**Adjusting share of Ni replaced by Ag to set the transverse speed of sound of MgNiSb (half-Heusler)**

Calculations with PBEsol in VASP 6.6.1 were used to find the share of Ni replaced by Ag that brings the transverse speed of sound of MgNiSb (half-Heusler) to 2.710 km/s within 0.020 km/s. The computed settings are restricted to 0, 25, 50 and 100 %.

A first run was made at 25 %. It gives 2.652 km/s. Too low. With only one run, the direction is unknown, so 100 % was tried next. The result is 1.774 km/s. The value departed further from the target. The next run was therefore made at 0 %, on the other side, and yields 2.697 km/s. The deviation from the target of 2.710 km/s is within the tolerance, and the search ends after three runs.